**Finding the pressure that gives GaN (wurtzite) the right linear thermal expansion coefficient at 300 K**

To settle which pressure yields a linear thermal expansion coefficient at 300 K of 3.09 ×10⁻⁶/K for GaN (wurtzite), within 0.09 ×10⁻⁶/K, a series of PBEsol calculations was run in VASP. Because runs can only be performed at 0, 4, 8 and 12 GPa, the question comes down to choosing among these settings.

The search begins at 0 GPa, where the result is 3.86 ×10⁻⁶/K. The search began at the edge of the range, where the result turned out too high. That narrowed the options to settings on one side only, and the following run, with 4 GPa, gives 3.34 ×10⁻⁶/K. That moved in the right direction without quite getting there, and a run further on at 8 GPa gives 2.90 ×10⁻⁶/K. Settings 4 GPa and 8 GPa sit next to each other in the available range, and the target of 3.09 ×10⁻⁶/K falls between their results. Neither is close enough to count, however. The best that can be offered is 8 GPa, which gives 2.90 ×10⁻⁶/K, together with a linear estimate of about 6.3 GPa for where the target would be reached.

Here is the full set of runs, in the order in which they were performed.

| pressure (GPa) | linear thermal expansion at 300 K (×10⁻⁶/K) |
|---|---|
| 0 | 3.86 |
| 4 | 3.34 |
| 8 | 2.90 |